Our aim is to find the thickness of a film with (100) faces at which TaWSi2Ge2 (C2/m) has a density of states near the Fermi level of 0.683 states/eV per atom, within 0.020 states/eV per atom. To this end we carry out a series of PBE calculations in GPAW. The only settings at which we can run the calculation are 4.1, 8.2, 12.3 and 16.4 Å.

At 16.4 Å, the first calculation gives a value of 0.493 states/eV per atom. The first run was made at one end of the range of settings, and its value came out too low. Only settings on one side of it are left to try, so we turn next to 12.3 Å, which gives 0.559 states/eV per atom.

The last step went in the right direction but not far enough, so we move further on, to 4.1 Å. It gives 0.872 states/eV per atom. Because the target sits between the results at 4.1 Å and 12.3 Å, we next try 8.2 Å, between those settings, and find 0.684 states/eV per atom. That falls within the tolerance, so no further runs are needed, and the search is complete after four runs.